This workflow searches 11 crystals of two elements for one whose density equals 1.9 g/cm³ to within 0.4 g/cm³, calculating candidates one after another with RPBE in GPAW 26.7.0.

The mean atomic mass of every candidate is already known and is listed in the table below.

```
candidate	mean atomic mass (u)
GaN (wurtzite)	41.87
GaP (Pa-3)	50.35
TiO2 (Fd-3m)	26.62
LaIn3 (Cu3Au type)	120.84
LiPt7 (Fm-3m)	171.56
Cr2Al (I4/mmm)	43.66
Si3Ge (P-4m2)	39.22
NbAl5 (P6_322)	37.97
YAl2 (cubic Laves)	47.62
ScAs (rock salt)	59.94
IrSn (NiAs type)	155.47
```

The choice is guided by earlier results for crystals of two elements, where the density is mostly higher when the mean atomic mass is higher. The first candidate is ScAs, whose density comes out as 4.7 g/cm³. This is too high, so the next candidate should have a lower mean atomic mass. The choice is TiO2, whose mean atomic mass is 26.62 u, and it gives 1.8 g/cm³. With this value the crystal meets the requirement, and no further candidates need to be calculated.